## Looking through crystals of space group P-43m that contain antimony for the target minimum optical phonon frequency

Goal: find which of 10 crystals of space group P-43m that contain antimony has a minimum optical phonon frequency of 38 cm⁻¹, within 2 cm⁻¹. We calculate the minimum optical phonon frequency one candidate at a time with PBEsol in VASP.

The volumes per atom of the candidates come from earlier calculations and are listed below.

```
candidate    volume per atom (Å³)
Zr4CoIr3Sb4                20.165
Mg3Sb2P4                   25.311
Si3Sb4                     27.307
Ti4CoIr3Sb4                18.365
B4Sb3P                     16.120
GaIn3Sb4                   33.070
InB3Sb4                    21.699
Ga4Sb3N                    23.301
Hf4CoIr3Sb4                19.871
In4SbP3                    27.568
```

The choice follows a trend from earlier results: in crystals of space group P-43m that contain antimony, the volume per atom and minimum optical phonon frequency mostly move in opposite directions, so a larger volume per atom points to a lower minimum optical phonon frequency.

Mg3Sb2P4 goes first, with a minimum optical phonon frequency of 92 cm⁻¹.

Above target, so a larger volume per atom is next: GaIn3Sb4 (33.070 Å³) gives 37 cm⁻¹.

That matches 38 cm⁻¹, and the search ends with this crystal after two runs.